For BN (wurtzite), the share of N replaced by P that brings the lattice parameter c to 5.13 Å within 0.05 Å was sought through calculations with PBEsol in GPAW 26.7.0. Only the values 0, 16.7, 50, 83.3 and 100 % can be sampled in the calculations.

Initially, a value of 4.41 Å was obtained at 16.7 %.

As the value was too low and the direction of change was not yet known, a second run was made at 50 %. It gave 4.76 Å.

A straight line through the last two runs reaches the target at about 85 %. The nearest available setting, 83.3 %, gave 5.11 Å.

The value agrees with the target of 5.13 Å within the tolerance, and the search was therefore stopped after three runs.

In the following table, each run is listed in the order of its execution.

```
share replaced (%)	c (Å)
16.7	4.41
50	4.76
83.3	5.11
```